Using GPAW 26.7.0 with HSE06@PBE, I searched for the share of S replaced by Se at which the band gap of MgS (rock salt) comes to 2.684 eV, within 0.060 eV. These runs start from structures that PBEsol had already relaxed. For this check, the available settings are 0, 62.5, 75 and 100 %, so the answer has to come from one of those.

Starting point 62.5 %, result 2.938 eV. Above target. To see which way to go, the next run is at 75 %, with 2.858 eV. Good direction, too small a step. At 100 % the result is 2.706 eV. Good enough. The search ends here, after three runs in total.

For reference, these are all the runs from this search, in the order they were carried out.

```json
[
  {"share replaced (%)": 62.5, "band gap (eV)": 2.938},
  {"share replaced (%)": 75, "band gap (eV)": 2.858},
  {"share replaced (%)": 100, "band gap (eV)": 2.706}
]
```